Among 11 crystals that contain sulfur, which has a mean nearest-neighbour distance of 2.759 Å? We accept a deviation of 0.020 Å. The mean nearest-neighbour distance comes from PBE+D3(BJ) calculations in VASP, one candidate at a time. As a guide, here is the known mean atomic mass of every candidate.

```
candidate    structure  mean atomic mass (u)
GeSn3Se3S5          Pm                 68.83
InAs3Se3S3         R3m                 67.27
Al4Te2SeS         P31m                 59.27
ZrPdWS6             Cm                 63.76
Bi3SbTe3S3          Cm                122.77
Bi3Te2S          P-3m1                152.37
NbPt3Se2S6        P2/m                 85.70
SnTeS             P3m1                 92.79
Zr4Hf3SnS16       C2/m                 63.83
Al4Se3S            R3m                 47.11
TaWMo2S8          Pmm2                 67.76
```

Earlier results on crystals that contain sulfur show mean atomic mass and mean nearest-neighbour distance rising together in most cases. So a higher mean atomic mass points to a larger mean nearest-neighbour distance. Starting with Bi3Te2S, we obtain 2.993 Å. The result exceeds the target, so a lower mean atomic mass is needed. Bi3SbTe3S3 has 122.77 u and gives 2.826 Å. That is too high. So we take a crystal with a lower mean atomic mass: SnTeS, at 92.79 u. It gives 2.765 Å. That matches the target of 2.759 Å. The search ends here.